At which share of Ga replaced by Sn does the lattice parameter c of Ga2O3 (C2/m) come to 5.9859 Å, within 0.0200 Å? This is determined from PET-OMat-S calculations carried out in UPET. Only the settings 0, 8.33, 12.5 and 25 % are accessible to the calculations.

The search begins at 25 %, where the value is 6.2787 Å.
The search began at an extreme of the available settings. The value obtained there was too high, which leaves only settings on one side. Of these, 8.33 % is taken next and gives 5.9731 Å.
The target, 5.9859 Å, is thus reached within the tolerance after two runs.
Interpolation between the runs places the setting for exactly 5.9859 Å at about 9.03 %.